Calculations with r2SCAN+D4 in VASP were used to find the biaxial strain in the (0001) plane at which La2Te2S (R-3m) attains a strain normal to the plane of -2.2 %, within 0.3 %. Runs are restricted to the settings -3, -1.5, +1.5 and +3 %.

The first run, at +1.5 %, gave -1.3 %.
The result up to this point was too high. This, together with the fact that a crystal that is stretched in a plane usually gets thinner across it, led to +3 % being calculated next, and -2.8 % was obtained.
No setting was found to meet the target. Results for +1.5 % and +3 %, which are adjacent among the available settings, enclose -2.2 %, yet both lie outside the tolerance. Linear interpolation places the target near +2.4 %. The closest result, -2.8 %, was obtained for +3 %.